**Choice of the share of S replaced by Te for a wanted longitudinal speed of sound in BaS (rock salt)**

The longitudinal speed of sound of BaS (rock salt) is to be brought to 4.158 km/s, within 0.050 km/s. The required share of S replaced by Te is found by runs with PET-OMAD-S, done in UPET. Runs are possible only at 0, 25, 50 and 100 %.

A first run at 25 % gives 3.890 km/s. Too low a value is obtained. One run does not show the direction. A second run is therefore made at 100 %, with 3.114 km/s.

That step led away from the target. The next run is made at 0 %, giving 4.170 km/s. This is within the tolerance, and the search ends. Interpolated between runs, the exact value 4.158 km/s would lie at about 1.1 %.